# Matching a wanted phonon-limited resistivity at 300 K among crystals of space group P-6m2

The question is which of 10 crystals of space group P-6m2 has a phonon-limited resistivity at 300 K of 11.4 μΩ cm, within 1.0 μΩ cm. The phonon-limited resistivity at 300 K is calculated with PBEsol in the unnamed code, for one candidate at a time.

Earlier calculations give the Drude plasma energy for every candidate. They are listed below.

\begin{tabular}{lr}
\hline
candidate & Drude plasma energy (eV) \\
\hline
Nb2MoCN2 & 2.95 \\
NiRu5 & 7.07 \\
Al3Ag & 8.79 \\
InAg2Au & 7.11 \\
W2SiB & 4.80 \\
LaAlGa & 3.70 \\
ZrWC2 & 3.48 \\
NbMo2CN2 & 4.17 \\
PtRh3 & 7.41 \\
Pt3Ir & 6.80 \\
\hline
\end{tabular}

Earlier work on crystals of space group P-6m2 gives a rule. A higher Drude plasma energy mostly means a lower phonon-limited resistivity at 300 K. The search follows this rule.

Nb2MoCN2 is the first candidate. Its phonon-limited resistivity at 300 K is 31.1 μΩ cm.

The value is too high. So the search moves to a higher Drude plasma energy. The next candidate is Pt3Ir (6.80 eV), which gives 21.5 μΩ cm.

This lies above the target. A crystal with a higher Drude plasma energy is tried next: Al3Ag, at 8.79 eV. The result is 6.6 μΩ cm.

This falls short of the target. The next crystal, InAg2Au, has a lower Drude plasma energy of 7.11 eV. Its result is 6.7 μΩ cm.

The value is too low. So the search moves to a lower Drude plasma energy. The next candidate is NiRu5 (7.07 eV), which gives 10.5 μΩ cm.

That matches the target. No further crystal needs to be checked.